At what pressure does the mean nearest-neighbour distance of Al3In2As3P2 (R3m) reach 2.40 Å, to within 0.01 Å? We answer this with calculations using GFN1-xTB in tblite 0.8.0. We can carry out runs at 0, 2, 4 and 8 GPa and at no other settings.

The first run, at 0 GPa, gives 2.45 Å. So far the value is too high. Physics gives a clear hint here: pressure usually brings the atoms closer together. Following that hint, we move to 2 GPa and obtain 2.42 Å.

By a straight-line estimate from the two latest runs, we need about 3.3 GPa. The closest setting is 4 GPa, which gives 2.40 Å. This meets the tolerance, and no further runs are needed.